For 14 crystals that contain tellurium, the minimum direct gap is computed one by one with LDA using FLEUR, until a value of 2.442 eV within 0.090 eV is found. Prior to these calculations, all structures were relaxed using r2SCAN.

For each candidate, the mean atomic mass is available in advance, as shown below.

| candidate | mean atomic mass (u) |
|---|---|
| GaTlTe2 (I4/mcm) | 132.33 |
| Sr2MgTeO6 (Fm-3m) | 42.31 |
| WTeO6 (R-3) | 50.93 |
| AlAgTe2 (I-42d) | 97.51 |
| Ge2TeS (R-3m) | 76.23 |
| Mg2TeSe (R3m) | 63.80 |
| TlAgTe (Pnma) | 146.62 |
| MgTe (wurtzite) | 75.95 |
| Cd2TeSe (P-4m2) | 107.85 |
| Cd3TeSeS (Imm2) | 95.98 |
| ZnCdTeSe (Pmm2) | 96.09 |
| Sc2GeTe2Se2 (I-4m2) | 82.24 |
| Be2TeSe (P-4m2) | 56.15 |
| Bi4TeSO4 (Cmmm) | 105.96 |

In earlier results for crystals that contain tellurium, the mean atomic mass and the minimum direct gap mostly change in opposite directions: a higher mean atomic mass is accompanied by a smaller minimum direct gap. The choice of candidates follows this trend. A first calculation is made for AlAgTe2, giving 0.950 eV. Since the result is too low, a lower mean atomic mass is required. The candidate Sr2MgTeO6 (42.31 u) gives 2.550 eV. By a straight line through the last two points, the target lies near a mean atomic mass of 46.04 u. WTeO6, with 50.93 u, comes closest and gives 2.451 eV. The target, 2.442 eV, is met by this crystal, which is therefore the one sought.